Strain along [010] under uniaxial stress as a handle on the transverse strain of Co2NiPtSi4 (Pm)

What we want is the strain along [010] under uniaxial stress at which Co2NiPtSi4 (Pm) has a transverse strain of −0.7 %, give or take 0.1 %. To find it, we run r2SCAN calculations in VASP. Before guessing, remember that the setting can only be -2.4, -1.2, +1.2 and +2.4 %, because those are the runs we are able to do.

At +1.2 %, the first calculation comes out at −0.4 %. With the value too high, and given that a crystal that is stretched in one direction usually shrinks across it, the next setting to try is +2.4 %. It gives −0.8 %. That is within the tolerance, so we stop.